**Target lattice parameter a among crystals of space group P3m1**

The aim was to find which of 14 crystals of space group P3m1 had a lattice parameter a of 4.6457 Å, within 0.0500 Å. The lattice parameter a was calculated for one candidate at a time with PET-MAD-S 1.6+D3(BJ) in UPET. The table below lists the known mean atomic mass of each candidate.

```
candidate   mean atomic mass (u)
HgPbTe2                    165.7
W2Mo2Se3S5                  79.7
AlGa2In3N6                  49.6
Cd6SeS5                     76.1
GaAlAs2                     61.6
Zr3TiSe4S4                  63.8
Ga6As5P                     68.7
CuBiPCl                     84.7
Mo2TeSe2S                   84.9
ScGaInN3                    45.3
Si2Ge2SnC                   55.4
BiTeI                      154.5
AlIn2Sb2As                  95.8
Mo4Te3Se5                   96.8
```

The choice was guided by earlier results for crystals of space group P3m1, in which a higher mean atomic mass mostly went with a larger lattice parameter a.

For Mo2TeSe2S, the first candidate, the lattice parameter a came out as 3.3291 Å.

This was too low, so a crystal with a higher mean atomic mass came next: HgPbTe2, whose mean atomic mass was 165.7 u. It gave 4.6165 Å.

This was the crystal that was sought, and the search stopped after two runs.